Calculations with PBE in SIESTA are used to determine the share of In replaced by Sc at which the volume per atom of InN (rock salt) equals 12.96 Å³, within a tolerance of 0.09 Å³. Runs are available at 0, 25, 50, 75 and 100 % and at no other settings.

Starting at 75 %, the value comes out as 12.03 Å³. Too low so far. To find out which way the value moves, we try 100 % and obtain 11.53 Å³. A straight line through the last two runs reaches the target at about 28 %. The nearest available setting is 25 %, which gives 12.96 Å³. This agrees with the target of 12.96 Å³ within the tolerance, which concludes the search after three runs.

A complete list of the runs, given in the order in which they were performed, appears in the table below.

```
share replaced (%),volume per atom (Å³)
75,12.03
100,11.53
25,12.96
```